This section searches for the share of Ca replaced by Sr that brings the maximum zone-centre vibration frequency of Ca3SbN (Pm-3m) to 239 cm⁻¹, to within 4 cm⁻¹, using PBEsol calculations in Quantum ESPRESSO. Calculations can be run only at the settings 0, 33.3, 66.7 and 100 %, so the answer has to be taken from among these values.

The first run, at 66.7 %, gives 276 cm⁻¹. The value is too high, but one run alone does not show the direction. A run at 100 % follows and gives 237 cm⁻¹. This meets the target of 239 cm⁻¹ within the tolerance, and no further runs are needed.